### Determination of the strain along [0001] under uniaxial stress at which GaAlAs2 (R3m) attains a prescribed minimum direct gap

The task is to find the strain along [0001] under uniaxial stress at which the minimum direct gap of GaAlAs2 (R3m) reaches 0.320 eV, within 0.030 eV. This is answered by calculations with PBEsol in CP2K 2026.2. Only the settings -4.5, -3, -1.5 and 0 % are available for the runs.

The search begins at 0 %, where the result is 0.638 eV. The first run, at the extreme setting, gave a value that was too high, which leaves only one direction open. The run at -1.5 % comes next and yields 0.523 eV. The straight line through the two most recent results meets the target at roughly -4.1 %. At -4.5 %, the nearest setting available, the result is 0.234 eV. A linear estimate from the last two results places the target at about -3.6 %. The closest setting available, -3 %, gives 0.384 eV. The target of 0.320 eV lies between the results for -4.5 % and -3 %, which are neighbouring settings, but neither result is within the tolerance. The closer of the two is -3 %, with 0.384 eV. A straight line between the two results reaches the target at about -3.6 %.